We search 16 crystals of four elements for an effective hole mass of 0.47 mₑ, allowing a deviation of 0.09 mₑ. The calculations, one candidate at a time, use LAK in VASP 6.6.1. The structures entering these calculations come from an earlier relaxation with r2SCAN. The following table shows the minimum direct gap for each candidate, as obtained in earlier calculations.

| candidate | minimum direct gap (eV) |
|---|---|
| NaZnBO3 (C2/c) | 3.908 |
| SrAl2SnO6 (I-42m) | 1.728 |
| Mg3Zn3SeS5 (P3m1) | 2.809 |
| BaSrHf2O6 (Fm-3m) | 4.485 |
| YTaNi2Sn2 (R3m) | 1.028 |
| Ga5SbAs3P (Cm) | 1.174 |
| In5SbAs3P (Cm) | 0.429 |
| ZrTiSn2O6 (R3m) | 2.543 |
| Al5SbAs3P (Cm) | 1.712 |
| Li2AgSbBr6 (Fm-3m) | 2.388 |
| AlIn2BN4 (I-4) | 2.144 |
| Zn2Cd3HgS6 (Cm) | 1.687 |
| CaGeH2O4 (I-42d) | 5.142 |
| ZrHf2SiO8 (Cmmm) | 3.232 |
| SnPb4Se2S3 (I4mm) | 0.367 |
| Si2GeSnO8 (Pm) | 3.538 |

Earlier results for crystals of four elements show that those with a larger minimum direct gap mostly have a larger effective hole mass, and we use this to guide the choice of candidates.

As a first candidate we take SnPb4Se2S3, which gives 0.18 mₑ. Too low. A crystal with a larger minimum direct gap should bring us closer, so we try Ga5SbAs3P with 1.174 eV, which gives 0.16 mₑ. The result for Ga5SbAs3P moved away from the target, against the rule of thumb, so the minimum direct gap is not all that counts. We continue the search. Because the value is below the target, we look for a larger minimum direct gap and take SrAl2SnO6 (1.728 eV). Its result is 1.30 mₑ. The result lies above the target. Following the rule of thumb, we pick a crystal whose minimum direct gap is smaller, namely Zn2Cd3HgS6 (1.687 eV), and obtain 0.47 mₑ. The search among the crystals is complete, since this one meets the target of 0.47 mₑ.